For BaCaTi2O6 (P4/mmm), the strain along [110] under uniaxial stress giving a volume per atom of 11.96 Å³ within 0.01 Å³ is sought through PET-OMAD-S calculations in UPET. Within this study, simulations are restricted to -1, -0.5, 0, +0.5 and +1 %.

A first calculation at 0 % returns 11.93 Å³. At this stage the result is too low. It is known that stretching a crystal usually gives it more volume. The search therefore moves to +0.5 %, which yields 11.96 Å³. This value is within the tolerance, and the search stops here after two runs.